## Search for the pressure that sets the volume per atom of SiGe (P3m1)

We determine, with PBEsol calculations in the unnamed plane-wave code, the pressure that brings the volume per atom of SiGe (P3m1) to 20.83 Å³ within 0.07 Å³. Calculations are available only at 0, 1.5, 3, 4.5 and 6 GPa.

The search begins at 0 GPa, with a result of 21.23 Å³.

So far the value is too high. The next setting, 3 GPa, is chosen on the side indicated by the fact that pressure lowers the volume per atom, and it gives 20.52 Å³.

A straight line through the two latest runs meets the target at roughly 1.7 GPa. The next run is therefore at 1.5 GPa, the nearest available setting, giving 20.86 Å³.

The target is reached at 1.5 GPa, where the value is 20.86 Å³. In total, three runs were made.